Picking a crystal by maximum zone-centre phonon frequency without LO shift from crystals with the zinc-blende structure

Question: which of the 9 crystals with the zinc-blende structure has a maximum zone-centre phonon frequency without LO shift of 343.67 cm⁻¹, within 10.00 cm⁻¹? I calculate the maximum zone-centre phonon frequency without LO shift with optB86b-vdW in VASP, one candidate at a time.

From earlier calculations I already have the bulk modulus of each candidate:

| candidate | bulk modulus (GPa) |
|---|---|
| InAs | 51.5 |
| AlSb | 51.8 |
| CdSe | 49.2 |
| AlAs | 69.9 |
| AlP | 85.2 |
| GaAs | 64.7 |
| SiGe | 76.0 |
| GaN | 180.8 |
| AlN | 198.8 |

Earlier results for crystals with the zinc-blende structure show that those with a higher bulk modulus mostly have a higher maximum zone-centre phonon frequency without LO shift. I use this to choose the next candidate. For InAs, the first candidate, the maximum zone-centre phonon frequency without LO shift is 203.98 cm⁻¹. That is below the target. I move to a higher bulk modulus and take SiGe (76.0 GPa), which gives 399.44 cm⁻¹. Linear estimate: a bulk modulus of about 69.0 GPa. Among the remaining crystals AlAs comes closest at 69.9 GPa. It gives 350.57 cm⁻¹. This is the crystal I was looking for, and the search ends after three runs.